The question here is which strain along [0001] under uniaxial stress gives Al3Pt2 (P-3m1) a mean nearest-neighbour distance of 2.5565 Å, within 0.0040 Å, and we settled it with MEAM calculations in LAMMPS 22 Jul 2025. Calculations are available only at -2.4, -1.2, 0, +1.2 and +2.4 %, so the answer is limited to these settings.

At 0 %, the starting point, the result is 2.5817 Å.
Given that stretching a crystal usually moves its atoms apart, a value that is too high points toward -2.4 %, and the run there gave 2.5308 Å.
A straight line through the last two runs reaches the target at about -1.2 %. The nearest available setting is -1.2 %, which gives 2.5560 Å.
The target, 2.5565 Å, is thus reached within the tolerance after three runs, and the search ends.